Calculations with LAK (VASP) are used to find the pressure that brings the density of NaLiBrCl (R3m) to 2.96 g/cm³, within 0.01 g/cm³. Calculations are available only at the following settings: 0, 0.5, 1 and 1.5 GPa.

An initial run at 1 GPa gives 2.92 g/cm³.

The result so far is too low. Given that pressure raises the density, 1.5 GPa is chosen next and yields 2.96 g/cm³. This agrees with the target within the tolerance. The search ends after two runs.